Among 9 crystals that contain lithium, the aim is to find one with a Young's modulus of 64.2 GPa, within 6.0 GPa. The Young's modulus is calculated with PET-OMat-S in UPET, one candidate at a time.

The table below lists the mean nearest-neighbour distance for each candidate. These values come from earlier calculations.

| candidate | structure | mean nearest-neighbour distance (Å) |
|---|---|---|
| Li2MnAlO4 | Pmn2_1 | 1.83 |
| LiMg2 | P-62m | 3.09 |
| Li2MoGeO6 | R-3 | 1.93 |
| Li2InPd | F-43m | 2.77 |
| Na3LiGe8N12 | Cm | 1.92 |
| LiTi2 | P6_3/mmc | 2.66 |
| NaLiHfWO6 | R3 | 2.02 |
| LiMg | CsCl type | 2.96 |
| Li2VAlO4 | Pmmn | 1.88 |

Earlier work on crystals that contain lithium links the mean nearest-neighbour distance to the Young's modulus inversely. Where the mean nearest-neighbour distance is larger, the Young's modulus mostly falls. This guides the selection.

The search starts with LiMg, which gives 38.8 GPa.

The target lies above this value. The next crystal should have a smaller mean nearest-neighbour distance, and Li2InPd, at 2.77 Å, is chosen. Its result is 46.5 GPa.

The result is below the target. Moving to a smaller mean nearest-neighbour distance leads to LiTi2, whose mean nearest-neighbour distance is 2.66 Å. The calculation gives 85.1 GPa.

The search ends without a match. The results so far and the rule that guided the search put the mean nearest-neighbour distance of the wanted crystal between 2.66 Å and 2.77 Å. None of the untried candidates falls in that range. The closest result was that of Li2InPd, at 46.5 GPa.